## Which of the crystals that contain gadolinium has the wanted formation energy

The question was which of 11 crystals that contain gadolinium reaches a formation energy of -2.3902 eV/atom within 0.1000 eV/atom, and we answered it by calculating one candidate at a time with PBE in VASP.

For each candidate the volume per atom is already known from earlier calculations:

| candidate | volume per atom (Å³) |
|---|---|
| GdMnPb (P6_3/mmc) | 23.9 |
| GdYP2 (R-3m) | 23.2 |
| Gd2MnAlO6 (R-3) | 11.1 |
| Gd2O3 (P-3m1) | 14.5 |
| KGdMo2O6 (P4/mmm) | 12.5 |
| LaGdTeO2 (P3m1) | 21.3 |
| GdAlGa2O6 (Cm) | 12.1 |
| Gd3InN (Pm-3m) | 23.3 |
| GdGa2Fe (Cmmm) | 19.1 |
| Gd2YSbC (P4/mmm) | 23.7 |
| LaGdSO2 (P3m1) | 18.6 |

Earlier results for crystals that contain gadolinium show that those with a larger volume per atom mostly have a higher formation energy, which guides the choice among these candidates.

The search began with GdYP2, with a result of -1.6391 eV/atom.

The result exceeds the target, so the next choice was GdGa2Fe, with its smaller volume per atom of 19.1 Å³. It gives -0.4062 eV/atom.

With GdGa2Fe the value moved the wrong way, so the volume per atom is not the only factor at work, and we carried on with the remaining candidates. Since the result is too high, we chose Gd2MnAlO6, whose volume per atom is smaller at 11.1 Å³, and obtained -2.8807 eV/atom.

Joining the last two results by a straight line suggests a volume per atom of roughly 12.7 Å³. The closest remaining candidate is KGdMo2O6, at 12.5 Å³, which yields -2.2458 eV/atom.

A straight line through the last two results puts the target at a volume per atom of about 12.2 Å³. Of the remaining candidates, GdAlGa2O6 (12.1 Å³) comes nearest, and it gives -2.4392 eV/atom.

This lies within the tolerance around the target of -2.3902 eV/atom, so this crystal is the one sought, found after five runs.